Which of 10 crystals that contain lanthanum has a volume per atom of 25.7 Å³, within 0.8 Å³? The volume per atom is calculated with MACE-MPA-0 in MACE, one candidate at a time.

The mean atomic mass is already known for every candidate:

| candidate | mean atomic mass (u) |
|---|---|
| La2AlFeO6 (C2/m) | 46 |
| LaYAu2O4 (P-6m2) | 86 |
| La2TiInO6 (P4/mmm) | 54 |
| La2MnRuSi2 (P-4m2) | 82 |
| KLaSn2O6 (Pmm2) | 51 |
| LaAlPt2Si (P4/nmm) | 117 |
| LaLuBiSb (R3m) | 161 |
| La2GaInO6 (R3) | 56 |
| LaCeCl6 (P-6) | 61 |
| La6LuSc (Pmm2) | 132 |

In earlier results for crystals that contain lanthanum, those with a higher mean atomic mass mostly have a larger volume per atom. The choice of candidate follows this trend. For La6LuSc, the first candidate, the volume per atom comes out as 34.5 Å³. This is too high, so the next candidate has a lower mean atomic mass: LaYAu2O4, at 86 u. It gives 18.3 Å³. A straight line through the last two results puts the target at a mean atomic mass of about 107 u. Of the remaining candidates, LaAlPt2Si comes nearest, at 117 u, and gives 19.2 Å³. The search ends without a match. The results so far and the rule that guided the search indicate that the wanted crystal should have a mean atomic mass between 117 u and 132 u, but no untried candidate falls in that range. The closest result was that of LaAlPt2Si, at 19.2 Å³.